The question is which of 12 crystals with the Heusler structure has a maximum atomic spin moment of 3.171 μB, within 0.200 μB. I answer it by calculating the candidates one after another with PBE in CP2K 2026.2. I start from earlier calculations, which give the density of states near the Fermi level for every candidate:

| candidate | DOS within 0.2 eV of the Fermi level (states/eV per atom) |
|---|---|
| Ru2ReSi | 1.4 |
| MnCd2Rh | 0.7 |
| AlFe2W | 0.8 |
| VCo2Sn | 0.8 |
| Ni2WSb | 1.0 |
| FeRu2Si | 0.6 |
| Li2MnSn | 0.5 |
| MnAg2Sn | 0.3 |
| Zn2RhRu | 1.3 |
| MnNi2Sb | 0.6 |
| MnCo2Ge | 0.3 |
| MnNi2Si | 0.7 |

I used a trend from earlier results for crystals with the Heusler structure. Those with a higher density of states near the Fermi level mostly have a smaller maximum atomic spin moment.

Starting with VCo2Sn, I get 1.101 μB for the maximum atomic spin moment. The value is below the target. I therefore chose MnCo2Ge, with its lower density of states near the Fermi level of 0.3 states/eV per atom, and got 3.335 μB. This is the crystal I was looking for, so the search ends after two runs.